# Matching a wanted electron affinity among sheets that contain chlorine

Here the aim is to find, among 12 sheets that contain chlorine, one with an electron affinity of 6.361 eV, within 0.080 eV. The calculations use PBEsol in VASP and cover one candidate at a time. The following table collects known values. It lists the band gap of each candidate, as found in earlier calculations.

<table>
<tr><th>candidate</th><th>band gap (eV)</th></tr>
<tr><td>CuCl2</td><td>0.00</td></tr>
<tr><td>In4BrCl3</td><td>2.40</td></tr>
<tr><td>GeCl2</td><td>2.54</td></tr>
<tr><td>NiRuCl6</td><td>0.41</td></tr>
<tr><td>ZnGeCl6</td><td>2.66</td></tr>
<tr><td>CdGeBr4Cl2</td><td>1.85</td></tr>
<tr><td>HgGeCl6</td><td>2.51</td></tr>
<tr><td>TiRuCl6</td><td>0.89</td></tr>
<tr><td>NiCl2</td><td>0.93</td></tr>
<tr><td>ScCl3</td><td>3.91</td></tr>
<tr><td>GaInCl6</td><td>4.00</td></tr>
<tr><td>CdGeCl6</td><td>2.72</td></tr>
</table>

Among sheets that contain chlorine, the band gap and the electron affinity mostly move in opposite directions. So a larger band gap points to a smaller electron affinity. This guides the next choice.

First, ZnGeCl6 is calculated. The result is 4.979 eV.

The value is too low. So the search moves to a smaller band gap. The next candidate is TiRuCl6 (0.89 eV), which gives 5.008 eV.

Since this is too low, CuCl2 is chosen next. Its band gap, 0.00 eV, is smaller. It gives 6.347 eV.

So this crystal meets the target of 6.361 eV. The search stops.